### Finding the biaxial strain in the plane normal to [111] that gives HgSe (zinc blende) a chosen shortest interatomic distance

Problem: find the biaxial strain in the plane normal to [111] for which the calculated shortest interatomic distance of HgSe (zinc blende) lies within 0.001 Å of 2.631 Å. Method: PBEsol, in the unnamed code. Only the following settings are available for runs: -2.5, -2.08, -1.67, -1.25, -0.83, -0.42, 0, +0.42, +0.83, +1.25, +1.67, +2.08 and +2.5 %.

A first calculation at 0 % yields 2.656 Å. Because stretching a crystal usually moves its atoms apart, a result that is too high points toward −1.25 %. Running at −1.25 %, we obtain 2.643 Å. From a straight line through the last two points we estimate −2.40 %. The closest setting available is −2.5 %, giving 2.629 Å. Between −2.5 % and −1.25 % the value must pass the target. Trying −1.67 %, we get 2.639 Å. The target is enclosed by the runs at −2.5 % and −1.67 %, and the setting −2.08 % lies between them. There we find 2.634 Å. No setting meets the target of 2.631 Å. Its value lies between the results for the neighbouring settings −2.5 % and −2.08 %, but both miss the tolerance. The nearer one is −2.5 %, which gives 2.629 Å. Interpolating linearly between them, the target would be reached at about −2.33 %.